For CoNiSi2 (Pmn2_1), the thickness of a film with (100) faces is to be found at which the density of states near the Fermi level comes to 0.432 states/eV per atom, with a tolerance of 0.008 states/eV per atom. The runs are done with PBE in Quantum ESPRESSO. Runs can be performed at the following settings only: 4.8, 6.3, 7.9 and 9.5 Å.

A starting run at 7.9 Å yields 0.484 states/eV per atom. This lies above the target. To see which way to go, a second run is made at 4.8 Å, which gives 0.583 states/eV per atom. Going this way led away from the target, so 9.5 Å is calculated instead, with 0.427 states/eV per atom as the result. The target of 0.432 states/eV per atom is reached within the tolerance. No further settings were tried.